Search for the share of Sc replaced by Al that gives ScN (rock salt) a target lattice parameter a

The question is at which share of Sc replaced by Al the lattice parameter a of ScN (rock salt) reaches 4.287 Å, within 0.020 Å. Calculations with PBEsol in Quantum ESPRESSO 7.5 answer it. Runs are possible only at the following settings: 0, 25, 50, 75 and 100 %.

A first run at 100 % gives 4.049 Å. Step one took the extreme setting. The value came out too low. This leaves settings on a single side. 50 % is chosen next. The result is 4.298 Å.

This value is within the tolerance around the target of 4.287 Å. The search is complete after two runs. An exact 4.287 Å would follow at roughly 52.2 %, by interpolation between runs.